# LaN (rock salt): pressure required for a target volume per atom

Question: at which pressure does the volume per atom of LaN (rock salt) reach 17.4 Å³, within 0.1 Å³? Answered by calculations with MACE-MPA-0 in MACE. Runs can be set up at 0, 3, 6 and 9 GPa. Intermediate settings are not possible.

Starting at 0 GPa, the result is 18.6 Å³. With the value too high, 6 GPa is taken next, since pressure lowers the volume per atom. Obtained: 17.8 Å³. A linear estimate gives about 9.0 GPa. Run at 9 GPa, nearest possible: 17.5 Å³. That meets the target 17.4 Å³ within tolerance. Search stopped after three runs.

Below is a list of each run from first to last.

```
pressure (GPa)	volume per atom (Å³)
0	18.6
6	17.8
9	17.5
```